Target: a band gap of 1.931 eV for AlInO3 (R3c), within 0.030 eV. Setting: biaxial strain in the (0001) plane. Method: PBE+D3 in SIESTA. All geometries had been optimized with PBE before this work. Calculations are available only at 0, +1.5, +3 and +4.5 %.

Run one uses +4.5 % and gives 1.690 eV. The search began at an end of the available settings. That result falls short of the target. The next candidate is +1.5 %, on the only side left. It yields 2.107 eV. A straight line through the last two runs reaches the target at about +2.8 %. The nearest available setting is +3 %. It gives 1.912 eV. The result lies within the tolerance. The search ends after three runs.